**Hunting for a particular Young's modulus among crystals that contain magnesium**

Calculations with PBEsol in VASP 6.6.1, made one candidate at a time, are used to find which of 11 crystals that contain magnesium reaches a Young's modulus of 173 GPa, within 6 GPa. The table that follows sets out the formation energy for each candidate, taken from earlier calculations.

```
candidate,structure,formation energy (eV/atom)
Li2MgSn,P6_3/mmc,-0.343
Mg4SiPbO8,F-43m,-2.395
MgZn2S3,P3m1,-1.000
Mg2SeS,P4/mmm,-1.356
Mg4TiSnO8,P2/m,-2.640
Mg3Zn2CdSe3S3,P31m,-1.010
CaMg2SbAs,P-3m1,-0.811
Mg2GaCuSe4,I-42m,-0.810
Mg4TlAg3,Im-3m,-0.179
Ca3MgO4,P4/mmm,-2.927
CaMgGe2O6,R-3,-2.321
```

Among crystals that contain magnesium, a higher formation energy has usually gone together with a lower Young's modulus. That pattern steers the search.

First up is Mg4TiSnO8: its Young's modulus comes out at 225 GPa.

Since the value is above the target, a crystal with a higher formation energy comes next. Mg4SiPbO8, whose formation energy is -2.395 eV/atom, yields 176 GPa.

With that result, the search has found its crystal, after two runs.